## Searching crystals that contain phosphorus for a target bulk modulus

The search covers 9 crystals that contain phosphorus. The goal is a bulk modulus of 68.4 GPa, within 2.0 GPa. Each candidate is calculated in turn with SevenNet-0 in SevenNet 0.13.0. The table below gives the formation energy of each candidate, taken from earlier calculations.

```
candidate,structure,formation energy (eV/atom)
La4PClO4,C2/m,-2.978
In5Sb2P3,I-4m2,-0.138
Ta3AsP2,Imm2,-0.747
Y4P3F3,P2/m,-2.382
Al2GaIn2P5,R3m,-0.404
Al5GaAs3P3,P31m,-0.535
Y2Si3P4O3,P-42_1m,-1.487
Ga3In3Sb3As2P,Pm,-0.180
CdSiP2,I-42d,-0.226
```

Earlier results for crystals that contain phosphorus show that a higher formation energy mostly goes with a lower bulk modulus. This guides the choice among the candidates.

The search starts with Ga3In3Sb3As2P, whose bulk modulus is 42.0 GPa. Since this falls short of the target, the search moves to a lower formation energy. Ta3AsP2 has -0.747 eV/atom and gives 178.0 GPa. The linear estimate from the last two results is a formation energy of about -0.290 eV/atom. Among the remaining candidates, CdSiP2 is nearest, with -0.226 eV/atom. The result is 68.7 GPa. This crystal meets the target of 68.4 GPa. The search stops here.